For MnCo (CsCl type), the aim is to find the biaxial strain in the (111) plane at which the density comes to 8.00 g/cm³ within 0.03 g/cm³. Calculations with MEAM, carried out in LAMMPS 22 Jul 2025, settle the matter. At our disposal are runs at the settings -3, -1.5, 0, +1.5 and +3 % and at no others, and it is within this set that the answer has to be found.

At -3 %, the starting point, the result is 8.60 g/cm³. It is known that stretching a crystal usually lowers its density. With the current value too high, this fixes the side on which the search must continue, and the run with -1.5 % returned 8.46 g/cm³.

Drawing a straight line through the last two points, one expects the target near +3.4 %. The run at +3 %, the nearest setting to this, yields 7.99 g/cm³. The result falls within the tolerance of the target, and the search is complete after three runs.

Taken together, the runs form the sequence set out in the following table.

```
strain (%)  density (g/cm³)
-3                     8.60
-1.5                   8.46
3                      7.99
```